Out of 11 crystals of space group P3m1, one with a bulk modulus of 153.0 GPa is wanted, within 3.0 GPa. The bulk modulus of each candidate is calculated separately, with PBE in CP2K 2026.2. Earlier calculations give the mean nearest-neighbour distance of each candidate, as listed below.

\begin{tabular}{lr}
\hline
candidate & mean nearest-neighbour distance (Å) \\
\hline
ZnCdO2 & 2.053 \\
CdHg2S3 & 2.590 \\
Zn2SeS & 2.395 \\
GaIn2Sb2P & 2.659 \\
ScAlN2 & 1.952 \\
SiGe7 & 2.466 \\
Cd2SeS & 2.607 \\
MnZnSO & 2.116 \\
AlB2AsP2 & 2.083 \\
Hg2SeS & 2.636 \\
AlGaPN & 2.082 \\
\hline
\end{tabular}

The selection is guided by a trend seen in earlier results for crystals of space group P3m1: a larger mean nearest-neighbour distance mostly comes with a lower bulk modulus.

1. The search begins with Cd2SeS. Its bulk modulus is 49.0 GPa.
2. This is too low, so the next candidate has a smaller mean nearest-neighbour distance: ScAlN2, whose mean nearest-neighbour distance is 1.952 Å. It gives 155.0 GPa.

The result lies within the tolerance, which makes this the crystal the search set out to find.